Adjusting biaxial strain in the (010) plane to reach a target density of states near the Fermi level in ScNbSn4 (F222)

Target for this series: a density of states near the Fermi level of 0.529 states/eV per atom for ScNbSn4 (F222), within 0.005 states/eV per atom, by adjusting the biaxial strain in the (010) plane. Calculations are done with PBE in VASP 6.6.1. The accessible settings are limited to 0, +1, +2 and +3 %, and the answer is therefore confined to these values.

The first run, at 0 %, gave 0.435 states/eV per atom. Because the first run was made at the extreme setting and its result was too low, the search can proceed in one direction only. The run at +1 % followed and gave 0.461 states/eV per atom. A straight line through the last two runs reaches the target at about +3.6 %. The nearest available setting, +3 %, gave 0.527 states/eV per atom. The result agrees with the target of 0.529 states/eV per atom within the tolerance, so no further runs are needed. The search took three runs.